You want to know what number of layers brings the minimum direct gap of MoTe2 (P6_3/mmc) to 1.553 eV, give or take 0.005 eV. I find out with HSE06@PBE in GPAW. The structures come from an earlier relaxation with rev-vdW-DF2, not with the method used here. The available runs cover 1, 2, 3 and 4 layers, with nothing in between.

The first result, at 2 layers, is 1.577 eV. That is too high, and one run does not tell me which way to go, so I make a second run at 1 layer. It gives 1.639 eV. The value gets worse, so the direction is wrong. At 4 layers, on the other side, I get 1.535 eV. The target lies between the results at 2 layers and 4 layers, so I try 3 layers, which lies between them. It gives 1.550 eV. That is within the tolerance, and the search stops here.